## Finding the biaxial strain in the (0001) plane that gives Ta2W3C2N3 (P3m1) a chosen mean nearest-neighbour distance

We seek the biaxial strain in the (0001) plane at which Ta2W3C2N3 (P3m1) has a mean nearest-neighbour distance of 2.1917 Å, to within 0.0007 Å. The answer comes from PBEsol calculations run in VASP. Runs can be carried out at -0.5, 0, +0.5 and +1 %, and at no other setting.

The search begins at +1 %, which yields 2.1962 Å.

The value so far is too high. It is known that stretching a crystal usually moves its atoms apart. The next run therefore uses +0.5 %, which gives 2.1914 Å. This meets the target of 2.1917 Å within the tolerance. Two runs were needed in total.